### Share of Zn replaced by Hg and the density of ZnSe (wurtzite)

The share of Zn replaced by Hg required for ZnSe (wurtzite) to have a density of 7.315 g/cm³, within a tolerance of 0.100 g/cm³, is found through a series of r2SCAN calculations in the unnamed plane-wave code. Runs can be carried out at 0, 25, 50, 75 and 100 %, and at no other setting.

Starting at 50 %, the calculation returns 6.780 g/cm³.
The value is below the target, but one result cannot show how the setting should change. A second run at 100 % gives 7.845 g/cm³.
A straight line through the last two runs reaches the target at about 75 %. The nearest available setting is 75 %, which gives 7.367 g/cm³.
This satisfies the tolerance, which concludes the search.